For ZrHfSe2S2 (single layer), which share of Se replaced by Te gives a lattice parameter b of 6.448 Å, to within 0.007 Å? Calculations with PBE, run in GPAW, will tell us. Calculations can only be run at the following settings: 0, 25, 50, 75 and 100 %.

We start at 50 %, which gives 6.512 Å. This lies above the target, and one point alone does not tell us which way to move. At 75 % we obtain 6.546 Å. A linear estimate from the last two runs puts the target at about 3 %. The nearest setting we can use is 0 %, giving 6.444 Å. This is within the tolerance, so the search stops here.